We are looking for a crystal among 11 crystals that contain oxygen whose effective hole mass is 0.41 mₑ to within 0.06 mₑ. The effective hole mass is calculated for one candidate after another, using r2SCAN in VASP.

Earlier calculations already give the band gap of each candidate, as listed in the following table.

| candidate | band gap (eV) |
|---|---|
| ZrHfTiPb3O9 (P3m1) | 3.2 |
| NbBiO4 (Cmmm) | 1.7 |
| NbAlPb2O6 (Pmm2) | 1.9 |
| Li7TaO6 (R3) | 5.0 |
| SrCaHf2O6 (Cmmm) | 4.2 |
| ZrHfSnPb3O9 (Pm) | 3.2 |
| Ca2PbO4 (Pbam) | 1.9 |
| NaSbO2 (C2/c) | 1.7 |
| LaTiNO2 (Pmma) | 1.1 |
| NbBO4 (I4_1/amd) | 3.0 |
| Sr2SnO4 (Cmce) | 3.6 |

Earlier results for crystals that contain oxygen show that those with a larger band gap mostly have a larger effective hole mass. We used this to guide our choice of candidates. Our first choice is NbAlPb2O6, with a calculated effective hole mass of 0.51 mₑ. Since we are above the target, we look for a smaller band gap. For NbBiO4 it is 1.7 eV, and the result is 0.38 mₑ. So this is the crystal that was sought, and the search ends at this point.